**On the pressure needed for a given mean nearest-neighbour distance in CaF2 (fluorite)**

Calculations with PBEsol in SIESTA are used to find at which pressure the mean nearest-neighbour distance of CaF2 (fluorite) comes to 2.337 Å, within 0.003 Å. Runs could be performed at 0, 2, 4 and 8 GPa and at no other settings.

At 0 GPa, the first run yields 2.354 Å. Here the value was too high, and pressure usually brings the atoms closer together. The next setting chosen on that basis was 2 GPa, giving 2.336 Å. The result falls within the tolerance, which concluded the search.